The strain along [0001] under uniaxial stress that gives Hf2WMo3N6 (P3m1) a chosen volume per atom

The target is a volume per atom of 10.48 Å³ for Hf2WMo3N6 (P3m1), within 0.01 Å³. The setting to vary is strain along [0001] under uniaxial stress. Each run uses PBEsol in VASP. The settings at which a calculation may be performed are restricted to -1.6, -0.8, 0, +0.8 and +1.6 %.

The first run is at 0 %. It gives 10.40 Å³. So far the result was too low. It is known that stretching a crystal usually gives it more volume. That pointed to +0.8 % as the next setting. The run gave 10.44 Å³.

The last two runs give a straight line. That line hits the target at roughly +1.60 %. So the next run is at +1.6 %. It yields 10.48 Å³. The value is close enough to the target. No further runs are needed.